## Matching a required Debye temperature within crystals that contain rubidium

Goal: pick, from 13 crystals that contain rubidium, a crystal with a Debye temperature of 223.9 K within 5.0 K. The Debye temperature comes from PET-OMat-S runs in UPET 0.3.1, one candidate at a time. The table below lists the known mean atomic mass of each candidate.

```
candidate	structure	mean atomic mass (u)
Rb2Ge2I3Cl3	Pmmm	80.3
Rb3GaP2	C2/c	64.7
RbBi2	cubic Laves	167.8
Rb2WI6	Fm-3m	124.0
RbKBaSr5	Amm2	87.5
CsRbBr8	Pc	85.8
RbKLiInCl6	F-43m	45.9
Rb4MoSe2S2	Cmm2	73.3
Cs3RbGa4S8	C2	63.7
CsRb3Au7Sn2	R3m	154.3
Cs2RbGa9	I-4m2	81.6
Rb3Ag3As2	R-3m	91.2
RbF	rock salt	52.2
```

The choice draws on earlier results for crystals that contain rubidium: where the mean atomic mass is higher, the Debye temperature is mostly lower. We start with Rb4MoSe2S2, which gives 134.8 K. The result falls short of the target. We move to a lower mean atomic mass and take RbF (52.2 u), which yields 221.8 K. That result matches the target within the tolerance, and this crystal is the one the search looks for.